## Search among crystals of three elements for a given minimum direct gap

Which of 15 crystals of three elements has a minimum direct gap of 3.0 eV within 0.2 eV is determined by HSE03 calculations in VASP 6.6.1, one candidate at a time. The crystal structures were relaxed beforehand with PBEsol.

The mean atomic mass of each candidate is already known:

```
candidate         mean atomic mass (u)
Pb5Te4S (I4/mmm)                 157.8
W2MoSi6 (C222)                    70.2
ZnSnSb2 (I-42d)                  106.9
VPO5 (P4/nmm)                     23.1
YInN2 (R-3m)                      57.9
MgTiO3 (R-3)                      24.0
KNa2Sb (Heusler)                  51.7
HfTiO4 (I-4m2)                    48.4
KMoS2 (P-1)                       49.8
ZnBeSe2 (P3m1)                    58.1
Al4Sb3As (Cm)                     68.5
LaScO3 (Pnma)                     46.4
ZrGeO4 (P4/nbm)                   38.0
Ge2N2O (Cc)                       37.9
TiSnO4 (P-3m1)                    38.4
```

Earlier results for crystals of three elements show that those with a higher mean atomic mass mostly have a smaller minimum direct gap, which guides the choice.

First, Pb5Te4S is calculated: 0.6 eV.

To raise the result, ZnSnSb2 is chosen for its lower mean atomic mass of 106.9 u. It gives 0.4 eV.

Against the rule of thumb, ZnSnSb2 moved the result away from the target. The mean atomic mass is not all that counts, and the search goes on. Since the value falls short of the target, YInN2 follows, with a lower mean atomic mass (57.9 u) and a result of 2.9 eV.

With the target of 3.0 eV met within tolerance, this crystal ends the search. In total, three runs were made.